Which of these 12 crystals that contain germanium has a minimum direct gap of 0.6 eV, within 0.1 eV? I calculated the minimum direct gap with PBE in Quantum ESPRESSO 7.5, one candidate at a time. I had the mean atomic mass for every candidate beforehand. Here it is:

\begin{tabular}{lr}
\hline
candidate & mean atomic mass (u) \\
\hline
Zn2GeO4 (I-42m) & 38 \\
ScTaGe2O6 (Fm-3m) & 47 \\
Ge2SiN4 (P2\_1/m) & 33 \\
Ti3Pt3SiGe2 (P3m1) & 100 \\
Hf3Ge3N8 (R3) & 62 \\
HfSi4GeN8 (I-4) & 34 \\
ZrHfGe2Se8 (P2) & 87 \\
GeO2 (P6\_3/mmc) & 35 \\
SiGe3Sn2N8 (C2) & 43 \\
Sc2ZrGeO7 (Cmc2\_1) & 33 \\
Si5Ge (Imm2) & 36 \\
Si5GeN8 (Cc) & 23 \\
\hline
\end{tabular}

In earlier results for crystals that contain germanium, the minimum direct gap is mostly smaller when the mean atomic mass is higher. This trend guides the choice.

For HfSi4GeN8, the first one I calculated, the minimum direct gap is 2.4 eV.

Too high. I moved to ZrHfGe2Se8, whose mean atomic mass is higher at 87 u, and got 0.6 eV.

This crystal is the match, and the search is finished after two runs.